This part of the report searches for the thickness of a film with (0001) faces that gives SiO2 (P3_221) a minimum direct gap of 3.879 eV, within 0.009 eV, based on calculations with PBEsol+D3 in SIESTA. For the structures, I used geometries that had been relaxed earlier with PBEsol. Only the settings 7.3, 9.1, 10.9 and 12.7 Å were available for the runs.

I started with a run at 7.3 Å, which gives 3.728 eV. A value below the target was obtained in the first run, which used a setting at one end of the range. The search is therefore continued on the one remaining side, with 9.1 Å. The result is 3.836 eV.

Because the last step was in the right direction but too small, 10.9 Å was tried next, further along, and it gives 3.877 eV. This value is sufficiently close to the target, and so no further runs were needed.